## Strain along [001] under uniaxial stress needed for a chosen uniaxial stress in NbIr2RuO8 (Cmm2)

Target: a uniaxial stress of −3.987 GPa for NbIr2RuO8 (Cmm2), within 0.400 GPa. I vary the strain along [001] under uniaxial stress and calculate with PBE, using the unnamed plane-wave code. I can only run the calculation at -1.6, -0.8, +0.8 and +1.6 %.

Starting point +0.8 %. Result: 2.135 GPa. The value so far is too high. Since more stretching needs more tensile stress, I moved to −1.6 %, which gave −3.959 GPa. This result is within the tolerance, so no further runs are needed.